**Protocol: setting the density of TaSbO5 (I4mm) through the pressure**

We look for the pressure that brings the density of TaSbO5 (I4mm) to 5.06 g/cm³ within 0.02 g/cm³, calculating with PBEsol in VASP. The possible settings for a run are limited to 0, 2, 4 and 8 GPa, so the answer has to be found among these values.

We begin at 0 GPa, which yields 4.89 g/cm³.

Because pressure raises the density, a result that is too low tells us which side to search next. The protocol takes 2 GPa and obtains 4.97 g/cm³.

A linear estimate from the last two points puts the target near 4.2 GPa, so the run is made at 4 GPa, the closest setting available, and gives 5.05 g/cm³.

The target is reached at 4 GPa, where the calculation gives 5.05 g/cm³. In all, three runs were made.